We ask which of 12 crystals that contain zinc has an effective hole mass of 1.92 mₑ, within 0.06 mₑ, and calculate the effective hole mass one candidate at a time with r2SCAN in the unnamed plane-wave code. A relaxation with PBEsol precedes these calculations and fixes the structures.

Each candidate already has a calculated minimum direct gap, shown in the table.

```
candidate  structure  minimum direct gap (eV)
Zn2SeS            Cm                      2.3
Zn5Te2S3          C2                      2.1
Zn5Te3S2         R3m                      0.8
Zn2CdHgS4       P3m1                      1.3
Zn4CdS5          R3m                      2.2
ZnCdTe2         P3m1                      1.4
ZnPb6Te7        R-3m                      0.8
Zn2GeO3         Imm2                      1.1
V2ZnO6            C2                      3.0
SrZnTeO         Cmcm                      0.9
CdZnS2          P3m1                      1.8
ScZnInO4         R3m                      2.4
```

The choice follows a trend in earlier results for crystals that contain zinc: a larger minimum direct gap usually comes with a larger effective hole mass. We begin with ZnPb6Te7, which gives 0.13 mₑ. The value falls short, so we move to ScZnInO4, with a larger minimum direct gap of 2.4 eV. It returns 1.90 mₑ. It is the crystal the search is after, so no further candidate is checked.